This memo reports a search for the pressure at which NiAs (NiAs type) has a mean nearest-neighbour distance of 2.413 Å, to within 0.003 Å. All runs use PET-MAD-S 1.6 in UPET. Only the following settings can be checked: 0, 2.5, 5 and 10 GPa.

First, at 0 GPa: 2.427 Å. So far the value is too high, and pressure usually brings the atoms closer together. On that basis 5 GPa is next. Outcome: 2.400 Å. The next setting comes from a straight line through the last two runs, which hits the target at roughly 2.6 GPa. Nearest available is 2.5 GPa, with 2.413 Å. Since this is within tolerance, the search ends after three runs.